The task is to identify which of 14 crystals that contain platinum reaches a mean nearest-neighbour distance of 2.9104 Å within 0.0200 Å. Calculations with PET-MAD-S 1.6 in UPET treat one candidate at a time.

The table below lists each candidate together with its mean atomic mass, which is known beforehand.

```
candidate	mean atomic mass (u)
Zn2Cd4PdPt (Pmm2)	110.24
BaPtPb (P2_13)	179.87
PtPb4 (P4/nbm)	204.78
MgScPtSi (P6_3mc)	73.11
PdPtPbSb (P3m1)	157.62
Ni2Pt2Si3Ge (Pm)	83.05
Hg3PtTeSe3 (P4/mmm)	145.17
ZnAg3Pt4 (I4/mmm)	146.16
PdPt2 (I4/mmm)	165.53
Ni3Pt3Sn2 (P-4m2)	124.84
CoPtW2 (Pmm2)	155.42
NiPtGe (Pmmn)	108.80
PdPt2Se3 (Cmc2_1)	122.25
Sc2Pt (Pnma)	95.00
```

For crystals that contain platinum, earlier results indicate that the mean atomic mass and the mean nearest-neighbour distance mostly rise together: a higher mean atomic mass tends to accompany a larger mean nearest-neighbour distance. The choice of candidates follows this. Starting with Zn2Cd4PdPt, the mean nearest-neighbour distance is found to be 2.7790 Å. Too low a value calls for a higher mean atomic mass, so Hg3PtTeSe3 (145.17 u) follows. It gives 2.8360 Å. From a linear estimate, the target corresponds to a mean atomic mass of about 190.76 u. The search continues with BaPtPb, whose mean atomic mass of 179.87 u is nearest, and obtains 2.9016 Å. With this result the search for a crystal matching 2.9104 Å is complete.